## Selecting a crystal with a target density from crystals that contain silicon

This section seeks, among 12 crystals that contain silicon, a crystal whose density equals 3.91 g/cm³ to within 0.20 g/cm³, with each candidate calculated in turn using WC as implemented in GPAW. The table below lists the candidates together with their mean atomic mass, which is already known.

```
candidate            mean atomic mass (u)
BaSi2 (P4_132)                         64
SiGe (P3m1)                            50
Mo3Si (Pm-3n)                          79
NaSiNO (R3m)                           20
ZrCo6Si2Ge4 (P-6m2)                    61
Ru2SiGe (P2_1)                         76
HfSiO4 (P-6m2)                         45
SiGe (wurtzite)                        50
SiC (P3m1)                             20
CrSi2 (P6_422)                         36
HfSi3C4 (Amm2)                         39
SiGeSn2 (P3m1)                         85
```

Previous results for crystals that contain silicon suggest a common trend: where the mean atomic mass is higher, the density is mostly higher as well, and the search draws on this. The first crystal calculated is BaSi2, which gives 4.29 g/cm³. With the value too high, the next choice is SiGe (P3m1), which has a lower mean atomic mass of 50 u and gives 3.90 g/cm³. This is accordingly the crystal that the search set out to find.